Which of 14 crystals that contain vanadium reaches a volume per atom of 9.52 Å³, within 0.30 Å³? We answer this with PET-OMAD-S in UPET, calculating one candidate at a time. The following table gives the known mean atomic mass for all candidates.

| candidate | mean atomic mass (u) |
|---|---|
| VB (Cmcm) | 31 |
| Rb3VO8 (I-42m) | 36 |
| ZrTi2VSi2Ge2 (Pmm2) | 55 |
| LiVO2 (R-3m) | 22 |
| VMoN2 (P-6m2) | 44 |
| VGaGeC (R3m) | 51 |
| V6BC3 (Amm2) | 35 |
| V2WMoSi8 (Cmm2) | 51 |
| YVAl6 (Cmmm) | 38 |
| TaVP2 (C2) | 73 |
| VAg3O4 (C2/c) | 55 |
| TaVRe (Imma) | 139 |
| Ti3VSi4 (Pm) | 38 |
| MgVCu2O4 (P-6m2) | 33 |

Earlier results for crystals that contain vanadium show that those with a higher mean atomic mass mostly have a larger volume per atom. This guides the choice among the candidates.

The first candidate is Rb3VO8, with a volume per atom of 15.72 Å³.

Too high, so we choose LiVO2, whose mean atomic mass is lower at 22 u. Its result is 8.19 Å³.

From a straight line through the last two points, the target lies at a mean atomic mass near 24 u. The nearest remaining crystal, VB at 31 u, returns 8.86 Å³.

The result falls short of the target. We pick V6BC3, with a higher mean atomic mass of 35 u, and obtain 9.04 Å³.

The results so far and the search rule suggest that the wanted crystal should have a mean atomic mass between 35 u and 36 u. No untried candidate falls in this range, so the search stops here. Across four runs, the closest value is 9.04 Å³, for V6BC3.